## Searching among crystals that contain magnesium for a given band gap

Among 9 crystals that contain magnesium, we look for one whose band gap is 5.23 eV, allowing 0.10 eV. Each candidate's band gap is calculated in turn using LAK in VASP. The geometries were taken from an earlier relaxation with r2SCAN, a method different from the one used here. The mean atomic mass is already known for every candidate and is listed below:

| candidate | structure | mean atomic mass (u) |
|---|---|---|
| Mg2SiGeSe6 | R3 | 62.3 |
| Sr2MgSn2O7 | P-42_1m | 45.7 |
| Mg2Cd3Te5 | R3m | 102.4 |
| Sr2MgSi2O7 | P-42_1m | 30.6 |
| La2MgSiO6 | P4/mmm | 42.6 |
| Mg2Ge | antifluorite | 40.4 |
| Mg3Te2Se | C2/m | 67.8 |
| Sr2MgPb2O7 | P-42_1m | 60.5 |
| Sr2MgGe2O7 | P-42_1m | 38.1 |

Since earlier results for crystals that contain magnesium show that a higher mean atomic mass mostly comes with a smaller band gap, we choose the next candidate with this in mind. Beginning with Mg2SiGeSe6, we find a band gap of 0.86 eV. The value is too low. A lower mean atomic mass should help, so we take Sr2MgSi2O7, whose mean atomic mass is 30.6 u, and obtain 5.27 eV. This crystal satisfies the target of 5.23 eV, which ends the search.